The biaxial strain in the (100) plane at which ScGe (Cmcm) reaches a target Fermi velocity

For ScGe (Cmcm), we search for the biaxial strain in the (100) plane that gives a Fermi velocity of 4.372 ×10⁵ m/s within 0.006 ×10⁵ m/s. The calculations use PBE in VASP. Before these calculations, the crystal structures are relaxed with PBEsol. The available settings are -1, -0.5, 0, +0.5 and +1 %, and no others.

The search begins at 0 %, where the result is 4.403 ×10⁵ m/s.

Since the result is too high and one run does not fix the direction, a second run follows at +1 %. It gives 4.341 ×10⁵ m/s.

A linear estimate from the last two runs places the target near +0.50 %. We run at +0.5 %, the closest setting available, and obtain 4.373 ×10⁵ m/s.

This is close enough to the target of 4.372 ×10⁵ m/s, which ends the search after three runs.